### Searching crystals of space group I4/mmm that contain nickel for a target maximum atomic spin moment

This section searches 9 crystals of space group I4/mmm that contain nickel for a maximum atomic spin moment of 2.609 μB within 0.080 μB. Each candidate is calculated in turn with PBE in VASP 6.6.1. For the structures, we rely on a prior relaxation with PBEsol.

For each candidate, the density of states near the Fermi level is already known from earlier calculations:

| candidate | DOS within 0.2 eV of the Fermi level (states/eV per atom) |
|---|---|
| MnGaNi2 | 0.43 |
| NiAgRh2 | 1.37 |
| Ni2Cu2Ru | 1.31 |
| Co2NiCu | 1.14 |
| La2NiO4 | 0.41 |
| FeNi2 | 0.81 |
| Ni2Cu2Rh | 1.40 |
| Ni2Cu2Ir | 1.40 |
| CoNi2Cu2 | 1.31 |

For crystals of space group I4/mmm that contain nickel, earlier results link a higher density of states near the Fermi level to a mostly smaller maximum atomic spin moment, and the search relies on this link.

Our first calculation, for NiAgRh2, gives a maximum atomic spin moment of 0.577 μB.

Since the result is too low, the next candidate has a lower density of states near the Fermi level. We choose MnGaNi2 (0.43 states/eV per atom) and obtain 3.210 μB.

This is too high, so we turn to a crystal with a higher density of states near the Fermi level: FeNi2, with 0.81 states/eV per atom, which gives 2.556 μB.

The result matches the target within the tolerance, which identifies this crystal as the one sought.